# Finding the biaxial strain in the (0001) plane that gives ZnS (P6_3mc) a target density

The search looks for the biaxial strain in the (0001) plane that brings the density of ZnS (P6_3mc) to 4.262 g/cm³ within 0.010 g/cm³, using PBEsol calculations in VASP. Each run must use one of the following settings: -2, -1, 0, +1 and +2 %.

Run 1 at 0 %: 4.206 g/cm³.

The current value is too low. Since stretching a crystal usually lowers its density, the next run uses -1 %, which gives 4.263 g/cm³. The tolerance is met, which completes the search after two runs.